Which of 8 crystals of space group Pm has an effective electron mass of 0.141 mₑ within 0.030 mₑ? To answer this, candidates were calculated one after another using vdW-DF-C09 as implemented in SIESTA. Structural relaxation had been carried out with PBEsol before the present calculations. Each candidate's band gap is already known from earlier calculations, and the values are tabulated as follows.

| candidate | band gap (eV) |
|---|---|
| ZrSi5N8 | 2.6 |
| Ga5In3N8 | 0.8 |
| Ga5In3P8 | 1.1 |
| TaNbSb2O10 | 0.6 |
| ZrHfTiGeO8 | 1.8 |
| Ga3AlN4 | 2.5 |
| Si5GeN8 | 4.0 |
| Cs3RbBa4I12 | 4.0 |

For crystals of space group Pm, earlier calculations indicate that the effective electron mass is mostly larger where the band gap is larger. This relation informed the order in which candidates were examined.

Starting with Ga3AlN4, the calculated effective electron mass is 0.209 mₑ.

Being above the target, this result points to a smaller band gap. ZrHfTiGeO8, with 1.8 eV, was therefore calculated next and gives 0.795 mₑ.

The result for ZrHfTiGeO8 moved away from the target, contrary to the rule of thumb, so the band gap is evidently not the only factor. As the result exceeds the target, we turned to Ga5In3N8, whose band gap is smaller (0.8 eV). The calculated value is 0.096 mₑ.

A straight line through the last two results puts the target at a band gap of about 0.9 eV. Of the remaining candidates, Ga5In3P8 comes closest (1.1 eV), and it gives 0.141 mₑ.

This crystal is therefore the one sought, and the search ends here.